## Screening crystals that contain hafnium for a target maximum zone-centre phonon frequency without LO shift

In this example we search 9 crystals that contain hafnium for one with a maximum zone-centre phonon frequency without LO shift of 692.41 cm⁻¹, within 20.00 cm⁻¹. Each candidate's maximum zone-centre phonon frequency without LO shift is calculated in turn with PBEsol in CP2K. Here is the volume per atom of each candidate, as found in earlier calculations.

| candidate | volume per atom (Å³) |
|---|---|
| HfAlPd2 (Heusler) | 16.1 |
| Hf2Ag (I4/mmm) | 20.0 |
| Sr2HfTiO6 (I4/m) | 12.7 |
| HfZnN2 (P3m1) | 11.9 |
| HfTiN2 (P-6m2) | 10.4 |
| HfNbIr2O8 (C2/m) | 11.3 |
| Hf3WO8 (C222) | 13.3 |
| HfAu2Sn (Heusler) | 19.7 |
| ZrHfSe4 (P-4m2) | 23.3 |

In earlier results for crystals that contain hafnium, the volume per atom and the maximum zone-centre phonon frequency without LO shift mostly move in opposite directions, with a larger volume per atom going with a lower maximum zone-centre phonon frequency without LO shift. This tells us which candidate to pick. We start with HfAu2Sn, whose maximum zone-centre phonon frequency without LO shift comes out as 119.80 cm⁻¹. The result is below the target, so the next candidate should have a smaller volume per atom. We choose HfNbIr2O8, with 11.3 Å³, and get 756.94 cm⁻¹. Using a linear estimate from the last two results, the target should lie at a volume per atom of about 12.2 Å³. The nearest candidate left is HfZnN2, at 11.9 Å³, which gives 700.34 cm⁻¹. The result is near enough to 692.41 cm⁻¹, and this crystal is the one we wanted.